**Adjusting biaxial strain in the (010) plane to reach a target mean nearest-neighbour distance in W2MoN3 (Amm2)**

Using MACE-MPA-0 in MACE 0.3.16, runs on W2MoN3 (Amm2) are made at several values of biaxial strain in the (010) plane until the mean nearest-neighbour distance comes to 2.1437 Å, within 0.0030 Å. Calculations could be carried out only at the following settings: -3, -1.5, 0, +1.5 and +3 %.

The first run, at 0 %, gave 2.1574 Å. It is known that stretching a crystal usually moves its atoms apart. As the present value is too high, the search moved to -3 %, which gave 2.1308 Å. A straight line through the last two runs reaches the target at about -1.5 %. The nearest available setting, -1.5 %, gave 2.1430 Å. The target is thus met within the tolerance, and the search concludes.